Using rev-vdW-DF2 in VASP, I calculate the work function of one candidate at a time until one of 10 sheets that contain tantalum reaches 5.59 eV, within 0.05 eV.

From earlier calculations I already know the mean nearest-neighbour distance of each candidate:

```json
[
  {"candidate": "TaNbPdS6", "form": "single layer", "mean nearest-neighbour distance (Å)": 2.4079},
  {"candidate": "Ta2Te", "form": "single layer", "mean nearest-neighbour distance (Å)": 2.8827},
  {"candidate": "TaWMo2S8", "form": "single layer", "mean nearest-neighbour distance (Å)": 2.4144},
  {"candidate": "TaMoS4", "form": "2 layers", "mean nearest-neighbour distance (Å)": 2.4305},
  {"candidate": "Ta2PdSe6", "form": "single layer", "mean nearest-neighbour distance (Å)": 2.5403},
  {"candidate": "HfTaTe2S2", "form": "3 layers", "mean nearest-neighbour distance (Å)": 2.6013},
  {"candidate": "TaTe2", "form": "2 layers", "mean nearest-neighbour distance (Å)": 2.7492},
  {"candidate": "TaMoSe4", "form": "single layer", "mean nearest-neighbour distance (Å)": 2.5648},
  {"candidate": "TaS2", "form": "parallel, S over a deeper S", "mean nearest-neighbour distance (Å)": 2.4741},
  {"candidate": "TaSe2", "form": "single layer", "mean nearest-neighbour distance (Å)": 2.6037}
]
```

Earlier results for sheets that contain tantalum show that those with a larger mean nearest-neighbour distance mostly have a smaller work function. I use this to guide my choice.

I start with TaMoS4, whose work function comes out as 6.19 eV.

That is too high, so I turn to a crystal with a larger mean nearest-neighbour distance: TaMoSe4, whose mean nearest-neighbour distance is 2.5648 Å. It gives 5.62 eV.

So this is the crystal the search was after, and I stop here.